The search covers 11 crystals that contain indium. Sought: an effective hole mass of 1.367 mₑ within 0.050 mₑ, calculated with PBE in VASP 6.6.1, one candidate per run. Known minimum direct gap per candidate, taken from previous calculations:

| candidate | minimum direct gap (eV) |
|---|---|
| Ga3In2P5 (I-4m2) | 0.916 |
| In3I2Br (P-6m2) | 1.098 |
| NaMn2InTe4 (I-42m) | 1.439 |
| ScAlGaInN4 (Cm) | 2.006 |
| Li2GaInO4 (P-6m2) | 2.010 |
| La2GaInO6 (R-3) | 3.176 |
| Sr2YInTe5 (Cmc2_1) | 0.850 |
| Y4Sc2GaInN8 (Pm) | 0.839 |
| Sc4InN5 (R-3m) | 1.419 |
| GaInCdSe4 (I-4) | 1.105 |
| LuIn3O6 (Cm) | 1.564 |

For crystals that contain indium, minimum direct gap and effective hole mass have mostly risen together in earlier results: a larger minimum direct gap, a larger effective hole mass. Candidates are picked accordingly.

The first candidate, Li2GaInO4, gives 1.478 mₑ.

A smaller minimum direct gap should lower the result. Candidate LuIn3O6 (1.564 eV) gives 3.140 mₑ.

LuIn3O6 does not follow the rule of thumb: its result is further from the target. Other factors besides the minimum direct gap play a part. Since the value is above the target, Sr2YInTe5 follows, with its smaller minimum direct gap of 0.850 eV. It gives 0.364 mₑ.

A straight line through the last two results puts the target at a minimum direct gap of about 1.108 eV. Nearest among those left: GaInCdSe4 (1.105 eV), giving 0.294 mₑ.

Against the rule of thumb, GaInCdSe4 lands further from the target. The minimum direct gap alone does not decide the result. A larger minimum direct gap should raise the result. Candidate NaMn2InTe4 (1.439 eV) gives 1.388 mₑ.

This crystal meets the target within tolerance, found after five runs. End of search.